**The density as a criterion for choosing among crystals of space group P2/m that contain nitrogen**

We seek, among 15 crystals of space group P2/m that contain nitrogen, a crystal whose density is 4.9 g/cm³, to within 0.3 g/cm³. Candidates are calculated one after another with MACE-MPA-0 in MACE. For each candidate, the mean atomic mass is known in advance, as listed below.

```
candidate     mean atomic mass (u)
HfMo3N4                         65
Y2Sc2AlInN6                     41
ScAlGaInN4                      39
Sc5AlN6                         28
FeMo3N4                         50
ZrWMo2N4                        65
Zr3Ti3V2C4N4                    39
WMo3N4                          66
ZrTiV2N4                        37
YSc2AlN4                        33
NbCrMo2N4                       49
YScAlN3                         34
HfTiNb2N4                       59
Hf2TiWN4                        81
Zr2HfN3                         67
```

The choice is guided by a trend seen in earlier results for crystals of space group P2/m that contain nitrogen. In these, the density is mostly higher where the mean atomic mass is higher. We begin with ZrTiV2N4, which gives 6.3 g/cm³. Too high a result points to a crystal with a lower mean atomic mass. The choice is Sc5AlN6, with 28 u. It yields 4.2 g/cm³. A straight line through the last two results puts the target at a mean atomic mass of about 31 u. Among the remaining candidates, YSc2AlN4 comes nearest with 33 u, and it gives 4.7 g/cm³. The tolerance is satisfied. The search ends with this crystal.